The question is which pressure gives TiCoNiSi6 (P3m1) a density of 4.657 g/cm³, within 0.010 g/cm³. It is answered by calculations with PET-MAD-S 1.6, carried out in UPET. Calculations are available only at the following settings: 0, 2.5, 5 and 7.5 GPa.

A first calculation at 2.5 GPa gives 4.515 g/cm³. It is known that pressure raises the density. With the current value too low, the next run therefore uses 7.5 GPa and returns 4.655 g/cm³. This is within the tolerance, and the search ends after two runs.